Here we search for the strain along [0001] under uniaxial stress that gives SrLi4 (P6_3/mmc) a volume per atom of 27.632 Å³, within 0.030 Å³. Each run is a calculation with PET-OMat-S in UPET. The available settings are -2.4, -1.2, 0, +1.2 and +2.4 %, and runs can only be done at these values.

We start at 0 % and get 27.302 Å³. So far the value is too low. Here some physics helps: stretching a crystal usually gives it more volume. Following that, we try +1.2 % and get 27.458 Å³. A straight line through the last two runs reaches the target at about +2.5 %. The nearest setting available is +2.4 %, and it gives 27.625 Å³. That is close enough to the target of 27.632 Å³, so the search stops here after three runs.